Question: which of these 12 crystals that contain sulfur reaches a longitudinal speed of sound of 6.00 km/s, within 0.08 km/s? I answer it by calculating candidates one by one with PET-MAD-S 1.6 in UPET 0.3.1. I use the known mean atomic mass of the candidates, given in the following table.

```json
[
  {"candidate": "NaMoS3 (cubic perovskite)", "mean atomic mass (u)": 43.0},
  {"candidate": "Cd4SeS3 (P-43m)", "mean atomic mass (u)": 78.1},
  {"candidate": "Sn6Te3Se2S (C2/m)", "mean atomic mass (u)": 107.1},
  {"candidate": "AlCuSeS (Pmm2)", "mean atomic mass (u)": 50.4},
  {"candidate": "Al2Cu2TeS3 (C2)", "mean atomic mass (u)": 50.6},
  {"candidate": "CdHgS2 (Pmn2_1)", "mean atomic mass (u)": 94.3},
  {"candidate": "Cu2AgSbS4 (I-42m)", "mean atomic mass (u)": 60.6},
  {"candidate": "RbAgS (P4/nmm)", "mean atomic mass (u)": 75.1},
  {"candidate": "Mg2Hg4Se3S3 (P3m1)", "mean atomic mass (u)": 98.7},
  {"candidate": "MgZn2CdSe2S2 (P-42m)", "mean atomic mass (u)": 61.2},
  {"candidate": "PtMoS4 (Imma)", "mean atomic mass (u)": 69.9},
  {"candidate": "Mg5Te4S (R3m)", "mean atomic mass (u)": 66.4}
]
```

Earlier results for crystals that contain sulfur show that those with a higher mean atomic mass mostly have a lower longitudinal speed of sound. I use this to choose the next candidate. I start with RbAgS, whose longitudinal speed of sound comes out as 3.13 km/s. Too low. I move to a lower mean atomic mass and choose NaMoS3 (43.0 u), which gives 5.99 km/s. This crystal is the answer, and I need no further candidates.